In this search, the setting that changes is the strain along [0001] under uniaxial stress, and the goal is a mean nearest-neighbour distance of 2.339 Å for Hf3Nb3Al2C4 (P-3m1), within 0.001 Å. All runs use PBE in GPAW. It helps to keep in mind that the calculations cover just -1.5, -0.75, 0, +0.75 and +1.5 %, and nothing beyond these settings.

We begin at 0 %, which gives 2.336 Å. It is known that stretching a crystal usually moves its atoms apart. Because the result obtained so far is too low, the next run uses +1.5 %, and it yields 2.343 Å.

A straight line through the last two runs reaches the target at about +0.64 %. The nearest available setting is +0.75 %, which gives 2.339 Å. The target of 2.339 Å has now been reached closely enough, and the search finishes after three runs.

The following table gathers the runs from the account above, from first to last.

| strain (%) | mean nearest-neighbour distance (Å) |
|---|---|
| 0 | 2.336 |
| 1.5 | 2.343 |
| 0.75 | 2.339 |